To see at which pressure ZrTiSe4 (P-4m2) attains a mean nearest-neighbour distance of 2.607 Å, within 0.001 Å, we run a sequence of calculations with PBEsol in the unnamed code. It is worth stating the constraint explicitly: the only settings available for runs are 0, 0.5, 1 and 2 GPa.

Starting at 0 GPa, we find 2.613 Å. The value so far is too high. Since pressure usually brings the atoms closer together, the next setting should lie on the side this indicates, and so we take 0.5 GPa, which gives 2.610 Å. Treating the last two runs as lying on a straight line, the target falls at about 1.00 GPa. At 1 GPa, the nearest available setting, we find 2.607 Å. That meets the tolerance, and we can stop after three runs.